At what biaxial strain in the (0001) plane does ScInN2 (P3m1) reach a strain normal to the plane of -2.12 %, within 0.20 %? Calculations with r2SCAN in GPAW 26.7.0 can answer that, as follows. Runs can be set up at -1.5, -0.75, +0.75 and +1.5 %, but not at any setting other than these.

The first run, at -0.75 %, gives 0.94 %. Here it helps to recall that a crystal that is stretched in a plane usually gets thinner across it. The value is currently too high, so the next run uses +1.5 % and gives -2.21 %. That counts as a match for the target, and the search is finished after two runs.